A crystal with a density of 7.6 g/cm³, within 0.2 g/cm³, was searched for among 11 crystals that contain silicon. To this end, the density was computed with VASP 6.6.1, using AM05, for one candidate at a time.

The following table gives the known mean atomic mass for each candidate.

\begin{tabular}{lrr}
\hline
candidate & structure & mean atomic mass (u) \\
\hline
FeSi & P2\_13 & 42 \\
NiSi2 & fluorite & 38 \\
LiPd2Si & Heusler & 62 \\
Hf4TiSiGeSnO16 & Pmmm & 52 \\
PtSi & wurtzite & 112 \\
TaMoSi & P-62m & 102 \\
Si2GeC & P-4m2 & 35 \\
HfSi4PbN8 & R3m & 44 \\
SiGe4Sn3 & Fmm2 & 84 \\
W2MoSi6 & C222 & 70 \\
CaSi2 & R-3m & 32 \\
\hline
\end{tabular}

Candidates were selected with the help of earlier results for crystals that contain silicon, which show that a higher mean atomic mass mostly coincides with a higher density.

1. The first candidate was NiSi2, for which a density of 4.9 g/cm³ was obtained.
2. The result lay below the target. Accordingly, a candidate with a higher mean atomic mass was selected, namely W2MoSi6 (70 u), which gave 8.9 g/cm³.
3. Fitting a straight line to the last two results pointed to a mean atomic mass of about 60 u. Next was LiPd2Si, with 62 u, the nearest available. Result: 8.1 g/cm³.
4. A straight line through the last two results put the target at a mean atomic mass of about 57 u. Of the candidates left, Hf4TiSiGeSnO16 came nearest, at 52 u, and gave 7.6 g/cm³.

This crystal is therefore the one that was sought, and the search was ended.